Using biaxial strain in the plane normal to [001] to steer HgSe (zinc blende) toward a chosen volume per atom

At which biaxial strain in the plane normal to [001] does the volume per atom of HgSe (zinc blende) reach 28.49 Å³, within 0.04 Å³? We answer this with PBEsol calculations in the unnamed plane-wave code. We can only run the calculations at -3, -2, -1, -0.5, 0, +0.5, +1, +1.5, +2, +2.5 and +3 %.

At +1.5 %, the first result is 29.02 Å³. The value so far is too high. Since stretching a crystal usually gives it more volume, we move to -0.5 %, which gives 28.76 Å³. The linear estimate from the last two runs puts the target near -2.58 %. We run at -3 %, the closest setting available, and get 28.34 Å³. A straight line through the last two runs reaches the target at about -2.11 %. The nearest available setting is -2 %, which gives 28.52 Å³. The result matches the target within the tolerance, so we stop here.